# Searching crystals of three elements for a target c-axis thermal expansion coefficient at 300 K

In this exercise, the c-axis thermal expansion coefficient at 300 K of 12 crystals of three elements is calculated one candidate at a time, using PET-OMAD-S in UPET 0.3.1, until one comes within 2.00 ×10⁻⁶/K of 45.62 ×10⁻⁶/K. The table below lists the bulk modulus of every candidate, taken from earlier calculations.

| candidate | structure | bulk modulus (GPa) |
|---|---|---|
| ZrHfGe2 | P4/mmm | 116.00 |
| CuPtSb2 | P-3m1 | 99.58 |
| CuPdSb2 | P-3m1 | 96.50 |
| NaYSe2 | R-3m | 38.35 |
| CaHgO2 | R-3m | 74.20 |
| AlIn2N3 | P-3m1 | 188.38 |
| AlGa3P4 | P3m1 | 78.24 |
| PbClF | P4/nmm | 54.06 |
| CaMg2Bi2 | P-3m1 | 35.42 |
| TaMoC2 | P-3m1 | 319.62 |
| KHF2 | I4/mcm | 27.88 |
| CaCrO4 | I4_1/amd | 75.02 |

To guide the choice, we rely on earlier results for crystals of three elements: where the bulk modulus is higher, the c-axis thermal expansion coefficient at 300 K is mostly smaller.

First, CaMg2Bi2 is calculated, giving a c-axis thermal expansion coefficient at 300 K of 27.08 ×10⁻⁶/K. This is too low, so the next candidate should have a lower bulk modulus: KHF2, with 27.88 GPa. It gives 44.34 ×10⁻⁶/K. KHF2 meets the target with 44.34 ×10⁻⁶/K, after two runs.